# Required biaxial strain in the (0001) plane for a given strain normal to the plane of GaIn3TeSe3 (P3m1)

This memo records a search for the biaxial strain in the (0001) plane at which GaIn3TeSe3 (P3m1) reaches a strain normal to the plane of -1.841 %, give or take 0.200 %. All runs use PBE+D3(BJ) in VASP 6.6.1. The settings open to me are -2.4, -1.2, +1.2 and +2.4 %. Nothing in between can be run.

At -2.4 % the result is 1.420 %. The value so far is too high. Since a crystal that is stretched in a plane usually gets thinner across it, I moved to -1.2 %, which gave 0.731 %. From the last two runs, a linear estimate points to about +3.3 %, so I chose +2.4 % as the nearest available setting. It gives -1.740 %. That is within tolerance, so I stopped there.

The table below lists every run described above, in the order I made them.

```
strain (%)	normal strain (%)
-2.4	1.420
-1.2	0.731
2.4	-1.740
```